GaAlN2 (P3m1): setting the mean nearest-neighbour distance by share of Ga replaced by B

At which share of Ga replaced by B does the mean nearest-neighbour distance of GaAlN2 (P3m1) reach 1.772 Å, within 0.010 Å? We answer this with PBEsol calculations in Quantum ESPRESSO. Runs are restricted to 0, 33.3, 66.7 and 100 %, and no other settings can be requested.

At 66.7 %, the calculation gives 1.705 Å. That is too low, and one run does not show which way to go, so a second run is made at 0 %. It gives 1.910 Å. A linear estimate from the last two points puts the target near 45 %. We run at 33.3 %, the closest setting, and get 1.771 Å. The result lies within the tolerance, and the search ends after three runs.